Finding a crystal with a set density of states near the Fermi level among crystals that contain niobium

Using PBEsol in GPAW, calculate the density of states near the Fermi level of 13 crystals that contain niobium one by one until one comes to 0.85 states/eV per atom within 0.03 states/eV per atom. All crystal structures had first been relaxed with r2SCAN. The mean atomic mass of each candidate is already known:

```json
[
  {"candidate": "NbWSi2C4", "structure": "P3m1", "mean atomic mass (u)": 48},
  {"candidate": "Ta4Nb2N3", "structure": "Cm", "mean atomic mass (u)": 106},
  {"candidate": "NbWSiC", "structure": "Pmm2", "mean atomic mass (u)": 79},
  {"candidate": "NbS", "structure": "NiAs type", "mean atomic mass (u)": 62},
  {"candidate": "NbWMoSi6", "structure": "Imm2", "mean atomic mass (u)": 60},
  {"candidate": "TiTaNbMo3", "structure": "Cmm2", "mean atomic mass (u)": 102},
  {"candidate": "HfTaNb2C4", "structure": "Cmmm", "mean atomic mass (u)": 74},
  {"candidate": "Nb2MoSi6", "structure": "C222", "mean atomic mass (u)": 50},
  {"candidate": "Sr2TiNbO6", "structure": "P4/mmm", "mean atomic mass (u)": 41},
  {"candidate": "TaNb2AlW4", "structure": "P4/mmm", "mean atomic mass (u)": 141},
  {"candidate": "Ba2NbFeO6", "structure": "P4/mmm", "mean atomic mass (u)": 52},
  {"candidate": "NbP", "structure": "rock salt", "mean atomic mass (u)": 62},
  {"candidate": "NbPb2BiO6", "structure": "P4/mmm", "mean atomic mass (u)": 81}
]
```

In earlier results for crystals that contain niobium, a higher density of states near the Fermi level was mostly found together with a higher mean atomic mass. This steers the choice.

First candidate: Ba2NbFeO6, density of states near the Fermi level 0.26 states/eV per atom. Too low, so next a crystal with a higher mean atomic mass: Ta4Nb2N3 (mean atomic mass 106 u), which gives 0.37 states/eV per atom. Going to a higher mean atomic mass because the value is too low: TaNb2AlW4, mean atomic mass 141 u, result 0.85 states/eV per atom. This crystal meets the target of 0.85 states/eV per atom. Search ended after three runs.